The target is an effective electron mass of 0.22 mₑ, with a tolerance of 0.02 mₑ. There are 10 crystals of space group R-3m to choose from. We calculate them one at a time, with r2SCAN+D3(BJ) in the unnamed plane-wave code.

For each candidate, the minimum direct gap has been calculated before. These values are collected below.

| candidate | minimum direct gap (eV) |
|---|---|
| Al4GaN5 | 5.0 |
| Sb2Te3 | 0.3 |
| LiScO2 | 4.5 |
| ZnGa2S4 | 1.7 |
| LiCuCl2 | 2.8 |
| ScInN2 | 3.1 |
| GaIn4N5 | 0.8 |
| CuScO2 | 2.5 |
| LuYSe2F2 | 3.1 |
| La2SeCl2F2 | 3.1 |

Here is a useful pattern from earlier results. Among crystals of space group R-3m, the effective electron mass is mostly larger when the minimum direct gap is larger. This guides the search.

Our first choice is Sb2Te3. For it we obtain 0.11 mₑ. This result is too low. So we pick a crystal with a larger minimum direct gap. We choose GaIn4N5, whose minimum direct gap is 0.8 eV. It gives 0.11 mₑ. The result is below what we want. We turn to ZnGa2S4, which has a larger minimum direct gap of 1.7 eV. Its calculation gives 0.22 mₑ. Here we have found the crystal we were looking for. No more candidates need checking.